### Finding the share of Sc replaced by Y that gives Sc3AlInN5 (Imm2) a chosen volume per atom

For Sc3AlInN5 (Imm2), the volume per atom should reach 11.155 Å³, within 0.100 Å³. The share of Sc replaced by Y needed is found with r2SCAN in VASP. The choice is limited to 0, 33.3, 66.7 and 100 %, since runs are possible only there.

The first result, at 33.3 %, is 11.783 Å³. The value is too high. With one run the direction is unknown, so a second is made at 0 %, giving 11.131 Å³. That lies close enough to the target of 11.155 Å³, and the search stops here. Interpolation between the runs puts exactly 11.155 Å³ at about 1.2 %.